To find a maximum zone-centre phonon frequency without LO shift of 332.61 cm⁻¹ within 5.00 cm⁻¹ among 10 crystals that contain gallium, we calculated the candidates one at a time with PBE in the unnamed plane-wave code. Here is the bulk modulus for each candidate, taken from earlier calculations.

```
candidate,structure,bulk modulus (GPa)
Ga3In2Sb5,C2,41.17
BaCaGa4P4,P-3m1,58.85
AlGaAg2Se4,I-4,51.53
GaIn5P6,P31m,61.73
Ga2CdSe4,I-4,31.72
GaIn4As5,I-4m2,50.23
GaAuGeSe4,I-4,32.55
Ga3InSb4,Amm2,41.99
GaFe2Co,P4/mmm,177.60
GaInO3,R-3,171.44
```

The choice is guided by earlier results for crystals that contain gallium, where the maximum zone-centre phonon frequency without LO shift is mostly higher when the bulk modulus is higher.

We start with GaIn4As5, which gives 232.71 cm⁻¹. Too low. We move to a higher bulk modulus and try GaIn5P6 (61.73 GPa), which gives 331.88 cm⁻¹. So this is the crystal we were looking for.